The minimum direct gap of GaInTeSe (single layer) depends on the biaxial strain in its plane. Target: 1.86 eV, tolerance 0.01 eV. Each run is a PBE0@PBE calculation in GPAW 26.7.0. Structures were not relaxed in these runs. They had been relaxed earlier with PBEsol. The calculations cover -1.2, 0, +1.2 and +2.4 %. No other settings are available.

We begin at 0 % and get 1.79 eV.

That is too low. One run does not show which way to go, so a second run is made at +1.2 %. It gives 1.83 eV.

A linear estimate puts the target near +2.1 %. The run at +2.4 %, the nearest available, gives 1.88 eV.

The search ends without a match. +1.2 % and +2.4 % are neighbours, and their results bracket 1.86 eV. Both miss the tolerance. The closest is +2.4 % at 1.88 eV. Linear interpolation puts the target near +1.9 %.